**Search over pressure for the wanted minimum direct gap of AlBiS3 (R3c)**

The question for AlBiS3 (R3c) is at which pressure its minimum direct gap reaches 1.756 eV, within 0.004 eV. We are answering it with optB88-vdW calculations in SIESTA 5.4.2. The available settings are 0, 0.5, 1 and 1.5 GPa, and nothing in between can be run.

First up is the run at 1.5 GPa, which gives 1.776 eV. A value that is too high from the very end of the range narrows things down to one side. Our next run therefore used 1 GPa, and it returned 1.754 eV. With that inside the tolerance, we can stop. The search used two runs altogether. By interpolation between the runs, exactly 1.756 eV lies at about 1.045 GPa.